The strain along [111] under uniaxial stress at which the transverse strain of Si (diamond) reaches -0.33 %, within 0.03 %, is sought. It is determined by calculations with PBE in CP2K. No settings other than -2, -1, +1 and +2 % are available for runs.

The first run, at +1 %, gives -0.17 %.
Because a crystal that is stretched in one direction usually shrinks across it, a value that is too high indicates on which side the search should continue. Accordingly, +2 % is tried next, and -0.32 % is obtained.
The target of -0.33 % is thus reached within the tolerance, and the search ends here.